The task is to find, among 10 films that contain tellurium, a crystal with an electron affinity of 4.569 eV give or take 0.050 eV. We work through the candidates one by one, using PBE in GPAW 26.7.0.

Here are the values of band gap for the candidates, known from earlier calculations.

```
candidate           crystal structure                     film  band gap (eV)
P2Te3(010)                       Pnma                    3.8 Å          1.213
Li5Ga5Te8S2(11-20)                  –   11 Å, S at the surface          0.774
K2Te(111)                antifluorite                    4.8 Å          1.932
InTe(101)                      I4/mcm                   11.0 Å          0.475
Hg3TeSeS(11-20)                  P3m1                    8.9 Å          0.721
GaCuTeSe(010)                      Cc                    8.3 Å          1.008
CdHg2Te2S(11-20)                 P3m1                    6.8 Å          1.056
MgTe(001)                           –  12 Å, Te at the surface          0.767
Zn4Te2SeS(010)                     Cm                    4.2 Å          2.477
NaBiTe2(11-20)                   R-3m                    9.0 Å          1.220
```

Among films that contain tellurium, a larger band gap usually goes with a smaller electron affinity, according to earlier results. This helps us decide which candidate to try next. Our first calculation is for P2Te3(010), with a result of 3.784 eV. We are too low, which points to a crystal with a smaller band gap. With 0.721 eV, Hg3TeSeS(11-20) fits, and it gives 4.583 eV. So this crystal is the one we were searching for, and we can stop here.